This memo reports a search among 10 crystals that contain copper for one with a formation energy of −0.1894 eV/atom, to within 0.0300 eV/atom. Candidates are calculated one after another with PBEsol using the unnamed code. Already available for all candidates is the mean atomic mass, shown below.

```
candidate,mean atomic mass (u)
NbCuS3 (R3c),51
MgZnCdCuO4 (Pm),41
MnCuAgSnSe4 (I-4),83
BeCu2GeSe4 (I-4),66
TiTaCu2 (Heusler),89
NiCu3 (P-6m2),62
Cu3Ag (Cmmm),75
NiCuAgSn (Pm),87
Cu2Sn (I4/mmm),82
NiCu2Pb (Heusler),98
```

As earlier results for crystals that contain copper show, a higher mean atomic mass usually means a higher formation energy. Candidates are chosen with this in mind. A first calculation for Cu3Ag returns 0.1012 eV/atom. Too high. Moving to a lower mean atomic mass, the next candidate is NbCuS3 (51 u), which gives −0.6200 eV/atom. From the last two results, a linear estimate calls for a mean atomic mass of roughly 65 u. Next is BeCu2GeSe4, with 66 u, returning −0.3687 eV/atom. After three runs, the search ends without a candidate. The guiding rule and the data collected place the required mean atomic mass between 66 u and 75 u, and no remaining untried candidate lies there. Closest result: BeCu2GeSe4, with −0.3687 eV/atom.